**Share of Hf replaced by Al as a control on the elastic constant C13 of HfB2 (P6/mmm)**

At which share of Hf replaced by Al does the elastic constant C13 of HfB2 (P6/mmm) reach 74 GPa, within 20 GPa? We answer this with PET-OMAD-S calculations in UPET 0.3.1. The calculations can be set up for the following settings and no others: 0, 25, 75 and 100 %.

The search begins at 75 %, with a result of 33 GPa.
Since the value is too low and the direction is unknown, we try 0 %. This gives 127 GPa.
A straight line through the last two points hits the target at about 42 %. At 25 %, the closest available, we obtain 126 GPa.
Both neighbouring settings, 25 % and 75 %, miss the tolerance, although the target of 74 GPa lies between their results. The search therefore reports 75 % as the closest, with 33 GPa. Interpolating linearly between the two results gives an estimate of about 53 %.